We look for the share of Li replaced by Na at which the volume per atom of LiH2ClO (Cmcm) reaches 12.51 Å³ within 0.10 Å³, and answer this with r2SCAN calculations in the unnamed plane-wave code. The available settings are 0, 25, 50, 75 and 100 %, and no others.

Our first run uses 0 % and returns 11.06 Å³. A first result below the target at the outermost setting leaves only one direction open. The search therefore turns to 50 % and finds 12.50 Å³. The value falls within the tolerance, and the search concludes here.